We want to find the biaxial strain in the (100) plane at which CuSn3O4 (P4mm) has a mean nearest-neighbour distance of 2.0590 Å, to within 0.0005 Å, using PBE+D3(BJ) in VASP. The settings open to us are -2.4, -1.6, -0.8 and 0 %, and no runs are possible in between.

Starting from 0 %, the result is 2.0653 Å.

Our current value is too high. Physics points the way here: stretching a crystal usually moves its atoms apart. Following that, we moved to −0.8 % and obtained 2.0621 Å.

A linear estimate based on the last two runs suggests about −1.57 %, so the next run is at −1.6 %, which comes out at 2.0589 Å.

With that, the result sits within the tolerance of the target, and the search closes after three runs.